Among 10 crystals that contain tantalum, we look for a refractive index of 2.307, within 0.020, by computing one candidate at a time with r2SCAN in the unnamed code.

Earlier calculations provide the band gap of each candidate, listed in the following table.

```
candidate,band gap (eV)
Ba2TaAlO6 (Fm-3m),4.1
Sr2TaAlO6 (Fm-3m),4.2
Ca2TaAlO6 (Fm-3m),4.1
Mg2TaAlO6 (Fm-3m),2.5
LaMg2TaO6 (C2/m),3.7
Ba2TaBiO6 (C2/m),2.8
Na3TaSe3S (R3m),3.1
K2TaNbO6 (Fm-3m),2.2
TaCu3Se3S (R3m),1.8
TaCuAg2Te4 (P-42m),1.4
```

The choice of candidates follows a trend seen in earlier results for crystals that contain tantalum. In these, a larger band gap usually comes with a lower refractive index.

LaMg2TaO6 comes first, with a calculated refractive index of 1.967.

The value falls short of the target. We therefore choose Mg2TaAlO6, whose band gap is smaller at 2.5 eV, and obtain 1.994.

This is too low, so we turn to a crystal with a smaller band gap: TaCuAg2Te4, with a band gap of 1.4 eV, gives 2.648.

A straight line through the last two results puts the target at a band gap of about 2.0 eV. Of the remaining candidates, TaCu3Se3S comes closest (1.8 eV) and gives 2.531.

A larger band gap should lower the result, so we calculate K2TaNbO6, with 2.2 eV, and find 2.304.

With this result inside the tolerance, the search identifies this crystal and concludes after five runs.